Solution: tuning the lattice parameter c of CaCuSO (Pmmm) through the pressure

I search for the pressure at which the lattice parameter c of CaCuSO (Pmmm) comes to 4.379 Å, accepting a deviation of 0.020 Å. Each run is a PBEsol calculation in CP2K 2026.2. Only the following settings can be computed: 0, 5, 10, 15 and 20 GPa.

My first calculation is at 20 GPa, and the result is 4.152 Å.

The result is too low. I know that pressure usually shortens the lattice parameters, so the next setting is 10 GPa. It gives 4.253 Å.

A straight line through the last two runs reaches the target at about -2.5 GPa. The nearest available setting is 0 GPa, which gives 4.429 Å.

The straight line through the last two runs crosses the target at about 2.8 GPa. I therefore calculate at 5 GPa, the nearest setting, which yields 4.326 Å.

The target of 4.379 Å lies between the results for 0 GPa and 5 GPa, which are neighbouring settings, but neither result is within the tolerance. The closest is 0 GPa, with 4.429 Å. A straight line between the two results reaches the target at about 2.4 GPa.